## Sr2HfTiO6 (Pmm2): minimum direct gap against biaxial strain in the (100) plane

This section determines, by PBEsol calculations in VASP, the biaxial strain in the (100) plane that brings the minimum direct gap of Sr2HfTiO6 (Pmm2) to 2.414 eV within 0.020 eV. Runs can be performed at -3, -1.5, 0, +1.5 and +3 %, and at no other setting.

Starting at 0 %, the result is 2.743 eV.

Result above target, direction unknown. Second run at +3 %: 2.890 eV.

The previous step went the wrong way. Reversing direction, a run at -1.5 % gives 2.542 eV.

The linear estimate based on the last two runs is -3.2 %. At -3 %, the nearest setting available, the result is 2.415 eV.

With this result the target of 2.414 eV is reached within the tolerance, and the search stops.